The biaxial strain in the (10-10) plane at which SrGaSiH (P3m1) reaches a given volume per atom

The question here is what biaxial strain in the (10-10) plane brings the volume per atom of SrGaSiH (P3m1) to 17.6 Å³, within 0.1 Å³. Runs with PET-MAD-S 1.6+D3(BJ) in UPET are used to find it. The data set contains runs for -2.4, -1.2, 0, +1.2 and +2.4 %, and for no other settings.

The search starts at +2.4 %, where the result is 19.0 Å³. At this point the value is too high. The search continues on the side given by the fact that stretching a crystal usually gives it more volume, which leads to +1.2 % and a result of 18.6 Å³. The direction was right, but the step was too short. The next run, at -1.2 %, gives 18.0 Å³. Following a straight line through the two most recent runs, the target would be met at roughly -2.8 %. At -2.4 %, the nearest setting, the result is 17.6 Å³. The target is met at -2.4 %, with a result of 17.6 Å³. This took four runs.